Searching among crystals that contain tantalum for a target density

Which of 9 crystals that contain tantalum has a density of 10.475 g/cm³, within 0.200 g/cm³? The density is calculated for one candidate at a time with r2SCAN+D3(BJ)+SOC in the unnamed plane-wave code.

The table below lists the known mean atomic mass of every candidate.

\begin{tabular}{lrr}
\hline
candidate & structure & mean atomic mass (u) \\
\hline
Ca2LaTaO6 & C2/m & 50 \\
Ta2Mo3 & I4/mmm & 130 \\
TaV2 & cubic Laves & 94 \\
Ta3WC4 & Pm-3m & 97 \\
TaNb7N8 & P-6m2 & 59 \\
Ta3B2 & P4/mbm & 113 \\
HfTi2TaN4 & Pmm2 & 64 \\
Ta7NbN8 & P-6m2 & 92 \\
Ta2C & R-3m & 125 \\
\hline
\end{tabular}

Among crystals that contain tantalum, a higher mean atomic mass has mostly gone together with a higher density in earlier results, and the choice of candidates is guided by this.

1. We start with Ta3B2, which gives 15.106 g/cm³.
2. The value exceeds the target, so we turn to a lower mean atomic mass and calculate TaNb7N8 (59 u), which yields 9.295 g/cm³.
3. From the last two results, a linear estimate suggests a mean atomic mass of about 70 u. We therefore calculate HfTi2TaN4, whose mean atomic mass of 64 u is the closest left, and obtain 10.406 g/cm³.

With this result, the crystal sought has been found, after three runs in total.